How the biaxial strain in the (0001) plane can be chosen to give SrCu5 (P6/mmm) a set density

For SrCu5 (P6/mmm), we look for the biaxial strain in the (0001) plane that brings the density to 7.16 g/cm³, allowing a deviation of 0.02 g/cm³, and we do so by running AM05 calculations in SIESTA. The calculations, however, can be carried out only at 0, +1.5, +3 and +4.5 %, so any answer has to come from among these settings.

We begin at 0 %, where the calculation yields 7.31 g/cm³. So far the result is too high. Physics tells us that stretching a crystal usually lowers its density, and following that hint we move to +3 %, where the value comes out at 7.05 g/cm³. The straight line through the two most recent runs crosses the target at about +1.7 %. Taking the closest available setting, +1.5 %, we find 7.17 g/cm³. That falls within the tolerance, so no further runs are needed, and the search is complete after three runs.